# The search for a given c-axis phonon-limited electron mobility at 300 K among crystals that contain magnesium

Among 12 crystals that contain magnesium, one with a c-axis phonon-limited electron mobility at 300 K of 370.7 cm²/(V s) within 20.0 cm²/(V s) is sought. Candidates are calculated one after the other with r2SCAN using VASP. For the mobility, the bands were fitted to HSE06 in VASP, and the electron–phonon couplings come from a GGA in Quantum ESPRESSO.

For each candidate, the effective electron mass has been determined in previous calculations, as summarised in the table below.

| candidate | electron mass (mₑ) |
|---|---|
| MgCdSnS3 (P3m1) | 0.3 |
| Mg2TeSe (R-3m) | 0.3 |
| Mg3BN3 (P4/mmm) | 0.3 |
| MgZn2SeS2 (I-4m2) | 0.2 |
| MgGeN2 (I-42d) | 0.2 |
| SrMg2Sb2 (P-3m1) | 0.3 |
| MgGaInO4 (R3m) | 0.3 |
| MgZnS2 (R3m) | 0.2 |
| MgTe (wurtzite) | 0.2 |
| MgZn2SeS2 (P3m1) | 0.2 |
| SrMgTe2 (R-3m) | 0.4 |
| MgCdTe2 (P-4m2) | 0.2 |

In selecting candidates, use is made of the observation, based on earlier results for crystals that contain magnesium, that a larger effective electron mass is mostly associated with a lower c-axis phonon-limited electron mobility at 300 K. For Mg2TeSe, the first crystal considered, the c-axis phonon-limited electron mobility at 300 K comes out as 173.0 cm²/(V s). This value is too low, so a crystal with a smaller effective electron mass is considered next: MgZn2SeS2 (I-4m2), whose effective electron mass is 0.2 mₑ. It gives 384.3 cm²/(V s). The deviation from the target lies within the tolerance. This crystal is accordingly the one sought, found after two runs.